# Control of lattice parameter a in ZnNiPCl (I-4m2) by pressure

Calculations with PET-OMAD-S in UPET are used to find the pressure that brings the lattice parameter a of ZnNiPCl (I-4m2) to 4.483 Å within 0.004 Å. Calculations are available only at the following settings: 0, 1.5, 3 and 6 GPa.

An initial run is made at 0 GPa and gives 4.504 Å.

The value so far is too high. Since pressure usually shortens the lattice parameters, the next run uses 1.5 GPa, which gives 4.483 Å. The result agrees with the target of 4.483 Å within the tolerance, so no further runs are needed.